For Si7C (Amm2), the biaxial strain in the (100) plane is varied until the density comes to 2.478 g/cm³, within 0.008 g/cm³. The calculations use PBEsol in VASP. No settings other than -1.2, 0, +1.2 and +2.4 % can be run.

At 0 %, the result is 2.502 g/cm³. Stretching a crystal usually lowers its density. With the value too high, +1.2 % is the next setting, and it yields 2.464 g/cm³. The target, 2.478 g/cm³, lies between the results for 0 % and +1.2 %, which are adjacent settings. Both miss the tolerance. Closest: +1.2 % (2.464 g/cm³). A straight line between the two points gives about +0.8 %.